The question is at which biaxial strain in the (0001) plane the density of WN (wurtzite) reaches 14.29 g/cm³, within 0.04 g/cm³. Calculations with PBE in GPAW answer it. Runs are possible only at the following settings: -3.6, -2.4, -1.2 and 0 %.

The search starts at 0 %. The result is 13.85 g/cm³. The current value is too low. It is known that stretching a crystal usually lowers its density. The next setting is chosen on that basis. The run uses -1.2 %. It gives 14.07 g/cm³. By a straight line through the last two points, the target lies near -2.4 %. -2.4 % is the nearest setting available. It yields 14.30 g/cm³. This lies within the tolerance. The search ends after three runs.